For 15 films that contain zinc, the question is which one has a work function of 4.01 eV, give or take 0.05 eV. The work function of each candidate is calculated in turn with PBEsol in VASP 6.6.1.

For each candidate, the mean nearest-neighbour distance is already known from earlier calculations:

```
candidate,crystal structure,film,mean nearest-neighbour distance (Å)
ZnO(110),rock salt,4.5 Å,2.08
Mg3Zn2Bi5(11-20),–,"9 Å, Zn at the surface",2.94
ZnCo2Sn(110),P4/mmm,6.4 Å,2.49
Mn2ZnAl(110),P4/mmm,3.8 Å,2.56
Ti2Zn(001),I4/mmm,5.4 Å,2.69
Zn2Be5Al3B5(110),–,"9 Å, Zn at the surface",2.08
BaZn2Sn2(100),–,"7 Å, Ba at the surface",2.88
ZnNi(110),P4/mmm,5.7 Å,2.44
ZnIrRuSn(110),P4mm,6.6 Å,2.61
ZnCuPt2(110),Heusler,8.5 Å,2.58
ZnAlPd(110),half-Heusler,8.3 Å,2.49
PrScZnAg(110),P4mm,4.7 Å,2.77
Mg2ZnCuO4(001),–,"12 Å, Cu at the surface",2.05
Zn3Sn3Sb4As2(001),–,"14 Å, As at the surface",2.79
MgZnAg(001),–,"10 Å, Zn at the surface",2.71
```

Guided by earlier results for films that contain zinc, the search assumes that a larger mean nearest-neighbour distance mostly means a smaller work function.

First in line is ZnO(110), with a work function of 4.99 eV.

That is too high, so a crystal with a larger mean nearest-neighbour distance comes next: ZnCo2Sn(110), with 2.49 Å. It gives 4.69 eV.

Since the value is above the target, a candidate with a larger mean nearest-neighbour distance is chosen: Zn3Sn3Sb4As2(001), at 2.79 Å. Its result is 4.99 eV.

This does not fit the rule of thumb: the result for Zn3Sn3Sb4As2(001) is further from the target, showing that mean nearest-neighbour distance alone does not settle it. The search continues. With the result too high, Mg3Zn2Bi5(11-20) follows, having a larger mean nearest-neighbour distance of 2.94 Å. It gives 3.98 eV.

This is the crystal that was looked for, so the search ends here.